**Searching among films with (100) faces for a crystal with a set ionisation energy**

Using PBE in GPAW, I calculate the ionisation energy of 11 films with (100) faces one at a time until one reaches 5.667 eV within 0.090 eV. From earlier calculations I already have the band gap for every candidate:

```
candidate       crystal structure    film  band gap (eV)
Zn4CdTe4S(100)               Imm2   6.5 Å           1.81
BaSeO4(100)                  Pnma  13.7 Å           3.52
ZrTiO4(100)                 I-4m2   7.8 Å           2.97
Si3C(100)                    Fmm2  10.2 Å           0.54
AlIn2Sb3(100)               I-4m2   4.6 Å           1.05
ZnSiN2(100)                Pna2_1  13.2 Å           2.01
MgSiO3(100)                  C2/m  18.9 Å           4.45
Sr2MgB2O6(100)               C2/m   4.0 Å           2.56
AlB2N3(100)                  Imm2   5.5 Å           2.64
Zn2CdS3(100)                I-4m2   7.9 Å           1.96
CuSbS2(100)                  Pnma   9.2 Å           0.36
```

Earlier results for films with (100) faces show that those with a larger band gap mostly have a higher ionisation energy. I use this to choose the next candidate. First I calculate AlIn2Sb3(100) and get 4.861 eV. That is too low, so I take a crystal with a larger band gap next: ZnSiN2(100), whose band gap is 2.01 eV. It gives 5.518 eV. The result is below the target. Next is Sr2MgB2O6(100), with a larger band gap of 2.56 eV, which gives 4.070 eV. The rule of thumb fails for Sr2MgB2O6(100): its result is further from the target. So the band gap does not settle it, and I keep searching. Since the value is too low, we look for a larger band gap. MgSiO3(100), at 4.45 eV, gives 7.702 eV. A straight line through the last two results puts the target at a band gap of about 3.39 eV. Of the candidates left, BaSeO4(100) comes nearest, with 3.52 eV, and it gives 5.687 eV. This is the crystal I was looking for, so the search ends here.